### A search among sheets that contain tin for a given ionisation energy

Which of 10 sheets that contain tin has an ionisation energy of 11.24 eV, within 0.10 eV? The ionisation energy is calculated with r2SCAN in VASP 6.6.1, one candidate at a time. The geometries used here had been relaxed with PBE. The table lists the band gap of the candidates, as obtained in earlier calculations.

| candidate | band gap (eV) |
|---|---|
| CaSnO2 | 2.2 |
| TiSnTeSe2S | 0.2 |
| Zr2SnS6 | 1.0 |
| TiSnF8 | 4.3 |
| CdSnBr6 | 2.4 |
| PtSnSe4 | 1.1 |
| HgSnBr6 | 2.3 |
| ZnSnBr6 | 2.4 |
| Sn4TeSeS2 | 0.9 |
| SnBrN | 1.7 |

Among sheets that contain tin, those with a larger band gap have mostly had a higher ionisation energy in earlier results, and the search uses this as a guide.

First, CdSnBr6 is calculated. Its ionisation energy is 7.58 eV.

With the result too low, the search turns to a larger band gap. TiSnF8, with 4.3 eV, gives 11.26 eV.

The result agrees with the target of 11.24 eV within the tolerance. The search ends with this crystal.